Which of these 9 crystals of space group Pm-3m has an elastic constant C44 of 108.9 GPa, within 4.0 GPa? We calculate the elastic constant C44 with PET-OMAD-S in UPET 0.3.1, one candidate at a time. The table below lists the mean nearest-neighbour distance of each candidate, taken from earlier calculations.

| candidate | mean nearest-neighbour distance (Å) |
|---|---|
| TiNb3N4 | 2.17 |
| Sc3TlB | 2.51 |
| Zr4CN3 | 2.29 |
| Y3InC | 2.63 |
| Zr3HfCN3 | 2.28 |
| Ta3AlC | 2.29 |
| Zr3HfN4 | 2.27 |
| Ti3AlGe | 2.51 |
| Na3SI | 2.85 |

For crystals of space group Pm-3m, earlier results give a useful rule: the mean nearest-neighbour distance and the elastic constant C44 mostly move in opposite directions, so a larger mean nearest-neighbour distance points to a lower elastic constant C44. We let this guide the search. We start with Zr3HfCN3. Its elastic constant C44 is 113.8 GPa. That is too high, so we turn to a crystal with a larger mean nearest-neighbour distance: Zr4CN3, with 2.29 Å. It gives 110.0 GPa. So this crystal fits the target within the tolerance, and we stop here.